Using VASP with PBE+D3(BJ), we search for the share of Ga replaced by Cd at which the lattice parameter a of Ga2SeS (R3m) comes to 3.79 Å within 0.01 Å. The calculations are limited to a fixed set of settings, namely 0, 7.14, 12.5 and 25 %.

We start at 12.5 %, which gives 3.75 Å. The value is below the target. One run alone cannot tell us the direction, so we try 7.14 % next and obtain 3.72 Å. A linear estimate from the last two results puts the target near 19.6 %. We therefore run at 25 %, the closest available setting, and obtain 3.79 Å. With the result inside the tolerance around the target of 3.79 Å, the search is complete.